We want to find the shear strain between [110] and [001] at which BeSe (zinc blende) has a band gap of 2.338 eV, within 0.010 eV. The runs are done with AM05 in Elk 10.4.9. Keep in mind that the geometries come from a PBEsol relaxation carried out beforehand. Keep in mind that calculations are available only at 0, +1.5, +3 and +4.5 %, so the answer has to be one of these settings.

The first run, at +3 %, gives 2.417 eV.

Since the result lies above the target and a single run shows no trend, we add a run at 0 %. It gives 2.553 eV.

A linear estimate from the last two points puts the target near +4.7 %. We take the closest setting, +4.5 %, and obtain 2.337 eV.

That is close enough to the target of 2.338 eV, and the search ends after three runs.